Question: what strain along [0001] under uniaxial stress gives SiGe3 (P-3m1) a maximum zone-centre phonon frequency without LO shift of 376.7 cm⁻¹, within 0.5 cm⁻¹? The runs below use RPBE as implemented in VASP. The settings I can compute are limited to -0.8, 0, +0.8 and +1.6 %.

Run one, at 0 %: 374.3 cm⁻¹.

The value is below the target. To find the direction, I run a second point at +0.8 %, which gives 369.3 cm⁻¹.

That moved away from the target. The next run is on the other side, at −0.8 %, and gives 376.7 cm⁻¹.

It matches the target of 376.7 cm⁻¹ within the tolerance. Search complete.